Here we search 9 crystals of space group P1 that contain phosphorus for one whose band gap comes to 1.25 eV within 0.06 eV. Calculations with LDA in CP2K are run for one candidate at a time.

Before starting, it helps to look at the mean nearest-neighbour distance of the candidates, which earlier calculations have already provided.

\begin{tabular}{lr}
\hline
candidate & mean nearest-neighbour distance (Å) \\
\hline
Ga4In2SbAs3P2 & 2.42 \\
In10SbAs6P3 & 2.58 \\
AlGa2InSb3P & 2.52 \\
Sc2Al6Ga3InP12 & 2.36 \\
ScAl6Ga3In2P12 & 2.36 \\
Al6GaBP8 & 2.22 \\
Ga2In4Sb3AsP2 & 2.50 \\
SbAsP2 & 2.41 \\
Al2GaInP4 & 2.36 \\
\hline
\end{tabular}

Among crystals of space group P1 that contain phosphorus, earlier results show that the band gap is mostly smaller when the mean nearest-neighbour distance is larger. This guided which candidate we tried.

The first candidate is Al2GaInP4, and its band gap comes out as 1.17 eV. This is too low, so we next take a crystal with a smaller mean nearest-neighbour distance: Al6GaBP8, whose mean nearest-neighbour distance is 2.22 Å. It gives 1.23 eV. This crystal fulfils the target of 1.25 eV. It is the one we were looking for, found after two runs.